### Finding the pressure that gives TiAl (P4/mmm) a specified volume per atom

The task is to find the pressure at which the volume per atom of TiAl (P4/mmm) reaches 15.45 Å³, within 0.04 Å³. This is answered by calculations with PBE in VASP. The settings for which runs can be made are limited to 0, 1.5, 3 and 6 GPa. Values between or beyond these cannot be calculated.

At 0 GPa, the first calculation yields 16.21 Å³. It is known that pressure lowers the volume per atom. As the value so far is too high, the next setting lies on the side this indicates, and the run at 1.5 GPa gives 16.00 Å³. The straight line through the two most recent results meets the target at roughly 5.4 GPa. At 6 GPa, the nearest setting available, the result is 15.45 Å³. The target is thus met within the tolerance, and the search concludes after three runs.